Effect of biaxial strain in the (111) plane on the band gap of CsI (rock salt)

At which biaxial strain in the (111) plane does the band gap of CsI (rock salt) reach 3.858 eV, within 0.005 eV? Calculations with PBEsol in VASP 6.6.1 answer this. Values are available at 0, +1, +2 and +3 %. Other settings have no entries.

The search begins at 0 %, with a result of 3.893 eV. At the end setting of the first run, the value was too high. So the search can only move one way. +2 % comes next, with a result of 3.825 eV. A straight line through the last two runs reaches the target at about +1.0 %. The nearest available setting is +1 %. It gives 3.860 eV. That is within the tolerance. In total the search took three runs.